Selection of a crystal with a prescribed formation energy from crystals that contain hafnium

This record addresses the following question: which of 12 crystals that contain hafnium has a formation energy of -0.497 eV/atom, within 0.100 eV/atom? The formation energy is calculated for one candidate at a time with MACE-MPA-0 in MACE 0.3.16. Each candidate's mean nearest-neighbour distance has already been calculated. The values are given in the table below.

```
candidate	structure	mean nearest-neighbour distance (Å)
La4Hf3O12	R-3	2.1453
ZrHfSi4	Pmma	2.5720
SrCaHfSnO6	I-4	2.1669
Hf3Pt	Pm-3n	2.7796
NaLaHf2O6	Imm2	2.1447
HfTi4Nb2N7	R3m	2.1541
Hf3C2	P6_3/mmc	2.2450
Hf4CO3	Pmmm	2.2400
BaHf2PbO6	Pm	2.1888
Hf4VC5	I4/mmm	2.2148
HfNbSi	Pnma	2.6560
Hf4MoN5	R-3m	2.2403
```

In earlier results for crystals that contain hafnium, the formation energy was mostly higher when the mean nearest-neighbour distance was larger. This tendency is used to select among the candidates.

The first candidate is SrCaHfSnO6, with a formation energy of -2.955 eV/atom. Too low, so the search moves to a larger mean nearest-neighbour distance. ZrHfSi4, with 2.5720 Å, gives -0.623 eV/atom. The straight line through the two most recent results reaches the target at a mean nearest-neighbour distance of about 2.5939 Å. HfNbSi, whose mean nearest-neighbour distance of 2.6560 Å is nearest, yields -0.719 eV/atom. For HfNbSi, the value departed from the target against expectation, which indicates that the mean nearest-neighbour distance is not the only relevant factor. Since the result is below target, Hf3Pt is chosen for its larger mean nearest-neighbour distance of 2.7796 Å. It gives -0.517 eV/atom. With this result the target of -0.497 eV/atom is met within the tolerance, and this crystal is therefore the answer.